The task: find among 13 crystals of three elements one whose band gap is 0.38 eV, within 0.06 eV. I worked through the candidates one at a time with PBEsol in CP2K. The structures themselves come from an earlier relaxation with LDA.

The table gives the mean atomic mass of each candidate, which I knew beforehand:

| candidate | structure | mean atomic mass (u) |
|---|---|---|
| LaNbO4 | P-4m2 | 49.30 |
| CoNiW2 | Pmmm | 121.33 |
| ZnHgS2 | R-3m | 82.52 |
| Ba3Sn2As4 | P2_1/c | 105.46 |
| Al3As2P | I-4m2 | 43.63 |
| NiPtSi2 | P4mm | 77.49 |
| AlGa4P5 | R3m | 46.07 |
| ZrSiO4 | Pmmn | 30.55 |
| TiFe8W3 | P3m1 | 87.18 |
| NiPdGe2 | P2_1/m | 77.59 |
| LaNiSi | I4_1md | 75.23 |
| Cu3AgO2 | Cmce | 55.08 |
| InAlN2 | P3m1 | 42.45 |

To pick the next candidate, I leaned on a pattern seen in earlier results for crystals of three elements: where the mean atomic mass is higher, the band gap is mostly smaller. The first candidate is LaNbO4, and its band gap comes out as 1.33 eV. Since the value is too high, I chose ZnHgS2, with a mean atomic mass of 82.52 u, which is higher. The result is 0.00 eV. Drawing a straight line through the last two results, I expect the target near a mean atomic mass of 73.03 u. The closest candidate left is LaNiSi, at 75.23 u, which gives 0.00 eV. The result is below the target, so I picked Cu3AgO2, whose mean atomic mass is lower at 55.08 u. It gives 0.41 eV. The result for Cu3AgO2 is 0.41 eV, close enough to 0.38 eV, after four runs in total.